# Memo: biaxial strain in the (0001) plane needed to reach a target strain normal to the plane for C (R-3m)

This memo reports a search for the biaxial strain in the (0001) plane at which C (R-3m) has a strain normal to the plane of -0.103 %, to within 0.010 %. All runs use GFN1-xTB in tblite. Only the following settings can be checked: -1.6, -0.8, +0.8 and +1.6 %.

The first run, at -1.6 %, gives 0.211 %. The value so far is too high. Since a crystal that is stretched in a plane usually gets thinner across it, the next run moves to +0.8 %, which gives -0.082 %. Since the last step moved toward the target without reaching it, the next run is at +1.6 %. Result: -0.107 %. The result meets the target (-0.103 %) within tolerance. Search complete. Between the runs, interpolation puts exactly -0.103 % at about +1.472 %.